For AlSb (zinc blende), a volume per atom of 28.95 Å³ is targeted, with a tolerance of 0.30 Å³. The share of Sb replaced by As is varied, and each setting is calculated with PET-OMat-S+D3(BJ) in UPET 0.3.1. Only the settings 0, 25, 50, 75 and 100 % are accessible in the calculations.

The initial setting is 50 %. It gives 25.85 Å³. This value is too low. A single run does not show which way to go, so a second run is made at 75 %. It gives 24.30 Å³. The last two runs suggest, by a linear estimate, a setting of about 0 %. The closest available one is 0 %. It gives 29.13 Å³. The result meets the target of 28.95 Å³ within the tolerance. No further run is needed, and the search ends after three runs.